In search of the right pressure: the density of HfTa2SiC2 (P-3m1)

Calculations with MACE-MPA-0, performed in MACE 0.3.16, are used to locate the pressure at which HfTa2SiC2 (P-3m1) has a density of 12.368 g/cm³, within 0.030 g/cm³. Within this study, a crystal can be computed at 0, 2.5, 5 and 10 GPa only.

At 0 GPa, the starting point, the calculation returns 12.057 g/cm³. It is well established that pressure raises the density. As the current result was too low, the setting 2.5 GPa was the sensible next choice, and it returned 12.212 g/cm³.

A linear estimate from the two most recent results points to roughly 5.0 GPa. The closest setting that can be used is 5 GPa, and it yields 12.364 g/cm³. With this result inside the tolerance, the search is complete after three runs.